Crystals that contain nitrogen: selection by band gap

A search was made among 14 crystals that contain nitrogen for a band gap of 4.1 eV, within 0.2 eV, with each candidate calculated in turn using r2SCAN+D3(BJ) in GPAW. Before these calculations, the structures were relaxed with PBE+D3(BJ).

The following table gives the mean atomic mass of each candidate, which was known before the search began.

```json
[
  {"candidate": "ZnPbNCl", "structure": "P3m1", "mean atomic mass (u)": 81},
  {"candidate": "B2PN", "structure": "Pmm2", "mean atomic mass (u)": 17},
  {"candidate": "AlB5N6", "structure": "P-6m2", "mean atomic mass (u)": 14},
  {"candidate": "Al5InAs3N3", "structure": "P3m1", "mean atomic mass (u)": 43},
  {"candidate": "GaN", "structure": "P6_3mc", "mean atomic mass (u)": 42},
  {"candidate": "Al3GaB4N8", "structure": "Pmm2", "mean atomic mass (u)": 19},
  {"candidate": "Al2PN", "structure": "Amm2", "mean atomic mass (u)": 25},
  {"candidate": "CdSiN2", "structure": "P-6m2", "mean atomic mass (u)": 42},
  {"candidate": "SiPbN2", "structure": "P3m1", "mean atomic mass (u)": 66},
  {"candidate": "NaH4C3N3O4", "structure": "P-1", "mean atomic mass (u)": 11},
  {"candidate": "LiH2N", "structure": "I-4", "mean atomic mass (u)": 6},
  {"candidate": "ZnCdNCl", "structure": "P3m1", "mean atomic mass (u)": 57},
  {"candidate": "MgSiN2", "structure": "R3m", "mean atomic mass (u)": 20},
  {"candidate": "LiAsNF", "structure": "R3m", "mean atomic mass (u)": 29}
]
```

Earlier results for crystals that contain nitrogen showed that those with a higher mean atomic mass mostly had a smaller band gap, and this guided the choice of candidates.

1. The first calculation, for Al3GaB4N8, yielded 2.8 eV.
2. Being too low, the result led to the choice of LiH2N, a crystal with a lower mean atomic mass of 6 u, which yielded 4.1 eV.

This crystal satisfied the requirement of 4.1 eV, and the search closed after two runs.